### Biaxial strain in the (110) plane as a handle on the band gap of GaCuSe2 (I-42d)

We look for the biaxial strain in the (110) plane at which GaCuSe2 (I-42d) has a band gap of 1.415 eV, within 0.008 eV, using HSEsol in VASP. We can run the calculations at 0, +0.75, +1.5 and +2.25 %, and at no other settings.

At +2.25 %, the first result is 1.260 eV.

Starting from an extreme setting gave a value that is too low. That leaves settings on one side only, and the next run, with +0.75 %, gives 1.359 eV.

From the last two runs, a linear estimate places the target at about -0.10 %. At 0 %, the nearest available setting, we obtain 1.411 eV.

The result lies within the tolerance, and the search is done after three runs.

For reference, here are all the runs in the order they were carried out.

| strain (%) | band gap (eV) |
|---|---|
| 2.25 | 1.260 |
| 0.75 | 1.359 |
| 0 | 1.411 |